This section follows a search for the biaxial strain in the (001) plane that gives Al2InN3 (Cmc2_1) an effective hole mass of 0.683 mₑ, within 0.003 mₑ, the effective hole mass being calculated with r2SCAN in VASP. Only the settings -2, -1, 0, +1 and +2 % are open to calculation, which means that the value in question has to be located within this fixed set.

The first run, at 0 %, gives 0.675 mₑ. Being too low, this calls for a change of setting, but its direction cannot be told from one run. A second run at -1 % gives 0.683 mₑ. This meets the target 0.683 mₑ within the tolerance, which concludes the search after two runs.